The volume per atom of CoAs2 (Pnnm) versus the strain along [100] under uniaxial stress, and where it meets the target

Which strain along [100] under uniaxial stress brings the volume per atom of CoAs2 (Pnnm) to 15.758 Å³, give or take 0.006 Å³? The calculations below, done with PBE in VASP 6.6.1, settle it. Runs were only possible at -1, 0, +1 and +2 %, so the answer is limited to those points.

A first run at +1 % yields 15.717 Å³. Given that stretching a crystal usually gives it more volume and that the result is too low, +2 % is next. That run returned 15.762 Å³. That is within tolerance of the target, so the search stops here. Exactly 15.758 Å³ would fall at about +1.91 %, interpolated between the runs.